### Search among crystals of three elements for a given maximum zone-centre phonon frequency without LO shift

Target: maximum zone-centre phonon frequency without LO shift of 540.16 cm⁻¹, within 30.00 cm⁻¹, among 10 crystals of three elements. Method PBEsol, program SIESTA, one candidate per run. The table below lists the mean nearest-neighbour distance for each candidate, as obtained in earlier calculations.

```
candidate	mean nearest-neighbour distance (Å)
TiPtSi (half-Heusler)	2.5348
Mg3ZnO4 (Cmmm)	2.1123
Ga2AsP (R3m)	2.3940
Ta2PbO6 (P-31m)	2.0514
Li6ZnCd (R-3m)	2.7121
ZnNi2Pb (Heusler)	2.6438
Ag3NO4 (P-43n)	1.7577
MgZrBi2 (R-3m)	3.0046
YCrGe3 (P6_3/mmc)	2.5663
SnSiO4 (Pc)	1.7541
```

For crystals of three elements, a larger mean nearest-neighbour distance has mostly been found together with a lower maximum zone-centre phonon frequency without LO shift in earlier results. The next candidate was selected on this basis. First run, TiPtSi: maximum zone-centre phonon frequency without LO shift 301.91 cm⁻¹. This is too low, so a crystal with a smaller mean nearest-neighbour distance is taken next: Mg3ZnO4, with 2.1123 Å. It gives 549.19 cm⁻¹. This crystal is the one sought, and the search ends here.